The question was at which thickness of a film with (10-10) faces the mean nearest-neighbour distance of Ti2AlC (P6_3/mmc) would reach 2.2242 Å, within 0.0020 Å, and we answered it with PET-MAD-S 1.6 calculations in UPET. Only the settings 5.3, 8, 10.6 and 13.3 Å are admissible for the calculations.

The first run, at 10.6 Å, gave 2.2447 Å. The value so far was too high. One point could not tell us the direction, so a second run at 13.3 Å was needed, and it gave 2.2550 Å. Since the last step made things worse, we switched to the other side with a run at 8 Å and got 2.2321 Å. That step went the right way but not far enough, so we went further, to 5.3 Å. It gave 2.2240 Å. So we had hit the target within the tolerance and stopped.